### A crystal with a wanted ionisation energy among films that contain titanium

Using GPAW and r2SCAN, the ionisation energy of 11 films that contain titanium is calculated candidate by candidate until one reaches 4.1 eV within 0.1 eV.

For each candidate, the band gap from earlier calculations is listed here.

```
candidate       crystal structure    film  band gap (eV)
ZrTiO4(001)                  P2_1  15.3 Å          2.865
MgTiO3(001)                  C2/m  12.7 Å          3.373
MgTi2O5(001)                 Cmcm   5.0 Å          3.208
TiSnS4(110)                  Imma   7.5 Å          0.879
HfTiSe4(010)               P2_1/m   7.7 Å          1.006
TiWO4(100)                 Pmn2_1   5.7 Å          0.355
HfTiO4(001)                  C2/m   6.5 Å          3.749
TiSiC2(11-20)                P3m1   9.7 Å          1.149
HfTiS4(010)                    Pc  12.4 Å          1.191
Sr2TiSnO6(100)             P4/mbm  11.3 Å          2.966
TiSiO4(100)                  C2/m  13.3 Å          1.804
```

Since earlier results for films that contain titanium show that a larger band gap mostly comes with a higher ionisation energy, the band gap serves as a guide. We begin with HfTiSe4(010) and obtain 6.2 eV. To bring the result down, the search picks a crystal with a smaller band gap: TiWO4(100) (0.355 eV). It gives 4.2 eV. That result matches the target of 4.1 eV, and the search stops after two runs.